A target maximum instantaneous d-shell moment among crystals that contain iron

Here are 11 crystals that contain iron. We want one whose maximum instantaneous d-shell moment comes to 1.58 μB, within 0.04 μB. Candidates are calculated one after another with PBEsol+DMFT in w2dynamics 1.1.5 on the bands of Quantum ESPRESSO 7.5. Before these calculations, the structures had already been relaxed with PBEsol. The DMFT results are for the paramagnetic state at 600 K. Previous work has computed the maximum lasting d-shell moment for each candidate. The table collects these values.

| candidate | max. lasting moment of a d shell (μB) |
|---|---|
| Fe6SiGe2 (P-62m) | 1.696 |
| Fe6Ge2C (P-62m) | 1.516 |
| FeNiPt2 (P2/m) | 2.740 |
| FePb (P6/mmm) | 1.806 |
| Mn3Fe (Fm-3m) | 1.599 |
| Fe7RhRe4Si4 (P-43m) | 1.380 |
| FeSi2 (P4/mmm) | 0.160 |
| V4Fe7RhSi4 (P-43m) | 0.650 |
| Ba2FePbO6 (Fm-3m) | 3.494 |
| Fe2Ni5Pd (I4/mmm) | 2.640 |
| Fe3Ni7PdPt (Pmmm) | 2.642 |

The choice of candidates draws on a trend seen in crystals that contain iron. There, a larger maximum lasting d-shell moment mostly goes with a larger maximum instantaneous d-shell moment.

The first calculation is for FeNiPt2. It yields 2.90 μB.

This is above the target. A candidate with a smaller maximum lasting d-shell moment should help, and V4Fe7RhSi4 has one, at 0.650 μB. Its result is 1.78 μB.

Following a straight line through the last two points leads to a maximum lasting d-shell moment of about 0.277 μB. Among the remaining crystals, FeSi2 is closest, at 0.160 μB. It yields 1.57 μB.

FeSi2 meets the target with 1.57 μB. That took three runs.